The aim here is to find the biaxial strain in the (001) plane that gives GeS2 (P4_2/nmc) a density of 3.68 g/cm³, within 0.01 g/cm³. All runs use LDA, in SIESTA. Values can be obtained at -4.5, -3, -1.5 and 0 %, but not in between.

A first run is made at -3 %. The result is 3.73 g/cm³. The next run uses -1.5 % and gives 3.67 g/cm³. This choice follows from the last result, which was too high, and from the fact that stretching a crystal usually lowers its density. With this, the target is reached. Two runs were needed in total. Between the runs, an interpolation gives -1.75 % as the setting for exactly 3.68 g/cm³.